Task: find the biaxial strain in the (001) plane at which the volume per atom of Nd2MgCu2 (P4/mbm) reaches 23.130 Å³ within 0.020 Å³, using MACE-MPA-0 calculations in MACE. Only the settings -2.4, -1.6, -0.8 and 0 % are available for runs.

At 0 %: 23.474 Å³. The current value is too high. As stretching a crystal usually gives it more volume, -0.8 % is the setting to try next. It gives 23.348 Å³.

A linear estimate puts the target at about -2.18 %, so -2.4 % is next and gives 23.137 Å³. The target of 23.130 Å³ is met within the tolerance, and the search stops here.